## A search for a set elastic constant C12 across crystals of two elements

We calculate the elastic constant C12 of 9 crystals of two elements one by one with SevenNet-l3i5 in SevenNet until one lands within 4.00 GPa of 50.75 GPa.

Earlier calculations supply the volume per atom for every candidate. The table collects these values.

| candidate | structure | volume per atom (Å³) |
|---|---|---|
| Te3Se5 | Pm-3m | 26.21 |
| TaNb | CsCl type | 18.32 |
| AlN | wurtzite | 10.63 |
| Al2Re | CdI2 type | 14.08 |
| Cu2O | Pn-3m | 13.07 |
| Ge3As4 | P31c | 25.27 |
| Ti3Co5 | Im-3m | 12.27 |
| YCu | CsCl type | 21.04 |
| Ag2O | Pn-3m | 18.93 |

Earlier results show a trend within crystals of two elements. A larger volume per atom mostly comes with a lower elastic constant C12, which points to the next candidate.

The first candidate is Ti3Co5, with an elastic constant C12 of 152.80 GPa. Above target. Next comes YCu, with a larger volume per atom (21.04 Å³), and the result is 52.75 GPa. This crystal satisfies the target of 50.75 GPa within the tolerance, and the search closes after two runs.